We look for the shear strain between [110] and [001] that gives CaF2 (fluorite) a minimum optical phonon frequency of 251.32 cm⁻¹, within 0.80 cm⁻¹, using vdW-DF3-opt1 calculations in Quantum ESPRESSO. Keep in mind that calculations are possible at 0, +1.12, +2.25 and +3.38 % only.

The first run, at 0 %, gives 261.68 cm⁻¹. Since the starting setting was an extreme one and its result came out too high, the search can only move in one direction. Trying +2.25 % gives 251.25 cm⁻¹. So the answer is +2.25 %, where the value is 251.25 cm⁻¹. It took two runs to reach 251.32 cm⁻¹. Between the runs, an interpolation puts the exact value of 251.32 cm⁻¹ at about +2.23 %.